The question here is at which biaxial strain in the (100) plane the density of TaNbNi6 (Pmm2) reaches 10.661 g/cm³, within 0.010 g/cm³. We answer it with SevenNet-l3i5 calculations in SevenNet. Runs can be done at -1.5, -0.75, 0, +0.75 and +1.5 %, but not at any setting in between or beyond.

The first run, at 0 %, gives 10.515 g/cm³. The current result is too low. Given that stretching a crystal usually lowers its density, the setting −1.5 % is the sensible next step, and it yields 10.665 g/cm³.

This lies within the tolerance, and we stop here after two runs. If we interpolate between the runs, the value of exactly 10.661 g/cm³ falls at about −1.460 %.